# Screening crystals that contain oxygen for a given band gap

Which of 13 crystals that contain oxygen has a band gap of 2.95 eV, within 0.20 eV? The band gap is calculated for one candidate at a time, with EV93 in VASP. The geometries come from an earlier relaxation with HSE06. For all candidates, the mean atomic mass is known in advance. The values are as follows.

| candidate | structure | mean atomic mass (u) |
|---|---|---|
| BaMoO4 | I4_1/a | 49.55 |
| GeO2 | P3_121 | 34.88 |
| Si3SnO8 | P3m1 | 27.58 |
| SnSiO4 | P6_3mc | 35.13 |
| La2CdSiO6 | R-3 | 51.43 |
| SiO2 | P6_3/mmc | 20.03 |
| Ba3Lu2O6 | I4/mmm | 77.99 |
| SrO2 | Cmcm | 39.87 |
| Al2O3 | R-3c | 20.39 |
| SnO2 | P6_3/mmc | 50.24 |
| Li2O | Pnma | 9.96 |
| In2CdSiO6 | R-3 | 46.61 |
| ZnO | wurtzite | 40.69 |

Earlier results for crystals that contain oxygen suggest a rule. A higher mean atomic mass mostly comes with a smaller band gap. Candidates were chosen with this in mind. The search starts with GeO2. The result is 4.03 eV. This lies above the target. A higher mean atomic mass is needed. In2CdSiO6 has 46.61 u and gives 1.70 eV. A linear estimate from the last two results gives a mean atomic mass of about 40.32 u. The closest remaining crystal is ZnO, at 40.69 u. Its result is 1.20 eV. Contrary to the rule of thumb, ZnO gives a result further from the target. The mean atomic mass does not account for everything. The search continues. Since the value is too low, the next crystal should have a lower mean atomic mass. The choice is SnSiO4, at 35.13 u, and it yields 3.33 eV. From the last two results, a linear estimate gives a mean atomic mass of about 36.12 u. The next candidate is SrO2, with 39.87 u. It gives 2.95 eV. SrO2 meets the target with 2.95 eV. The search took five runs.